One candidate at a time, rev-vdW-DF2 calculations in Quantum ESPRESSO give the density of 10 crystals that contain selenium, with the aim of reaching 7.91 g/cm³ within 0.10 g/cm³. The following table lists the candidates and their mean atomic masses, which are already known.

\begin{tabular}{lr}
\hline
candidate & mean atomic mass (u) \\
\hline
PtSnSe3S (C2/m) & 97.1 \\
AlAuTeSe (P4/nmm) & 107.6 \\
WMo3Te6Se2 (P3m1) & 116.3 \\
Mo2Te3Se (P2\_1/m) & 108.9 \\
Pb8Se7S (Pmmm) & 140.2 \\
GeSeS (P2\_1/c) & 61.2 \\
GaIn5Se4S2 (Cm) & 85.3 \\
Y2AlAuSe5 (P3m1) & 88.5 \\
Bi4P2Se3 (P-3m1) & 126.1 \\
Hf3WTe6Se2 (P3m1) & 136.9 \\
\hline
\end{tabular}

For crystals that contain selenium, earlier results indicate that the mean atomic mass and the density tend to rise together: a higher mean atomic mass mostly means a higher density. The choice of candidates follows this.

The first result is that of AlAuTeSe: 7.64 g/cm³. This is too low, so a crystal with a higher mean atomic mass is next: Mo2Te3Se, whose mean atomic mass is 108.9 u. It gives 7.39 g/cm³. With Mo2Te3Se, the result moved in the wrong direction, so the mean atomic mass does not fully determine the outcome. The search continues from here. With the value too low, a candidate with a higher mean atomic mass follows. WMo3Te6Se2, whose mean atomic mass is 116.3 u, gives 7.95 g/cm³. With this, the search has found the crystal it was looking for after three runs.